This search looks for the pressure that brings the volume per atom of RbScTi2O6 (I-42m) to 10.77 Å³, to within 0.03 Å³, using PET-MAD-S 1.6 in UPET. Because runs can only be performed at 0, 2.5, 5 and 10 GPa, the question comes down to choosing among these settings.

To begin with, a run at 0 GPa gives 11.29 Å³. So far the result is too high. Physics offers a guide here: pressure lowers the volume per atom. Following that hint, the next run uses 5 GPa and yields 11.01 Å³. A straight line through the last two runs reaches the target at about 9.3 GPa. The nearest available setting is 10 GPa, which gives 10.76 Å³. This is within the tolerance of the target value, so no further runs are needed.